### Adjusting the biaxial strain in the (0001) plane to set the mean nearest-neighbour distance of HfSe2 (CdI2 type)

The task here is to find the biaxial strain in the (0001) plane at which the mean nearest-neighbour distance of HfSe2 (CdI2 type) comes to 2.6756 Å, within 0.0010 Å. We answer it by calculation with MACE-MPA-0+D3(BJ) in MACE 0.3.16. We are restricted to the settings 0, +1, +2 and +3 %, since these are the only ones for which calculations can be run.

Starting at 0 %, we find 2.6673 Å. It helps here to recall that stretching a crystal usually moves its atoms apart. The value obtained so far is too low, so the next run uses +1 %, on the side this indicates, and yields 2.6750 Å. This is close enough to the target, and no further run is needed.